At what biaxial strain in the (0001) plane does the density of CuAuSn2 (R-3) come to 10.25 g/cm³, within 0.02 g/cm³? To answer this, we carried out LDA calculations with VASP. The setting can take only the values -1, 0, +1 and +2 %, and no other values were available for the calculations.

At 0 %, the first calculation yields 10.37 g/cm³.

At this point the value is too high. It is known that stretching a crystal usually lowers its density. Following this, we chose +1 %, which gives 10.25 g/cm³. With this, the target of 10.25 g/cm³ is met within the tolerance, and the search is finished after two runs.